We're looking among 8 crystals of space group P4/mmm for one with a Young's modulus of 183 GPa, to within 5 GPa. We work through them one by one, using SevenNet-l3i5 in SevenNet.

Earlier calculations give us the mean nearest-neighbour distance for each candidate, listed here:

```
candidate   mean nearest-neighbour distance (Å)
TaPbNO2                                    2.20
Sr2MnAlO6                                  2.08
Mg4Te2SeS                                  2.75
MnFe6Co                                    2.46
Nb4TlO5F                                   2.21
CsPbIF2                                    2.88
Al4Co15                                    2.47
Ca2ZnCdSe4                                 2.90
```

Here's a helpful pattern: among crystals of space group P4/mmm, the mean nearest-neighbour distance and the Young's modulus tend to move in opposite directions. A larger mean nearest-neighbour distance mostly means a lower Young's modulus.

We begin with Ca2ZnCdSe4 and get a Young's modulus of 68 GPa. This is too low. A crystal with a smaller mean nearest-neighbour distance is next. This is MnFe6Co, with a mean nearest-neighbour distance of 2.46 Å. It gives 156 GPa. Too low. Next is Nb4TlO5F, whose mean nearest-neighbour distance is smaller at 2.21 Å, and it gives 155 GPa. So Nb4TlO5F took us further from the target, even though mean nearest-neighbour distance said otherwise. Mean nearest-neighbour distance is only a rough guide, and the search continues. Since the result is below the target, we pick Sr2MnAlO6 with its smaller mean nearest-neighbour distance of 2.08 Å. That gives 186 GPa. This crystal fits, and the search ends after four runs.